For ZrWSe5 (I4mm), we look for the pressure that brings the volume per atom to 37.91 Å³, allowing a deviation of 0.80 Å³, and we do so by running PBE calculations in GPAW. The only settings at which we can run the calculation are 0, 1.5, 3 and 6 GPa.

Our first run is made at 6 GPa and returns 25.55 Å³.

So far the result is too low. Physics tells us that pressure lowers the volume per atom, and following that hint we move to 1.5 GPa, where the value comes out at 39.55 Å³.

Because the target sits between the results at 1.5 GPa and 6 GPa, we next try 3 GPa, between those settings, and find 37.46 Å³.

Since this is within the tolerance of the target, the search ends at this point.